For 10 crystals that contain arsenic, the aim was to find one with a mean nearest-neighbour distance of 2.317 Å, within 0.020 Å. The mean nearest-neighbour distance was obtained one candidate at a time, with PET-MAD-S 1.6 in UPET.

The candidates are listed below together with their mean atomic mass, known from before.

```
candidate           mean atomic mass (u)
InPt6As (P4/mmm)                  170.03
GaAs (R-3m)                        72.32
K2HgAs (P6_3/mmc)                  88.43
ZnCd5BiAsP2 (Amm2)                 97.33
Ga4In6Sb3AsP6 (Pm)                 79.69
Al2BAs3 (I-4m2)                    48.26
AlIn3As4 (P-43m)                   83.89
MgSiAs2 (Pna2_1)                   50.56
Al4SbAs2P (Cm)                     51.31
SrCuAs (P6_3/mmc)                  75.36
```

Among crystals that contain arsenic, earlier results indicate that the mean nearest-neighbour distance is mostly larger where the mean atomic mass is higher. This served as a guide in the search.

The search was started with K2HgAs, which gave 3.247 Å.

The result exceeded the target, and Al2BAs3, whose mean atomic mass was 48.26 u, was chosen for its lower mean atomic mass. It gave 2.309 Å.

This lies within the tolerance, and the search was stopped after two runs, with this crystal as the result.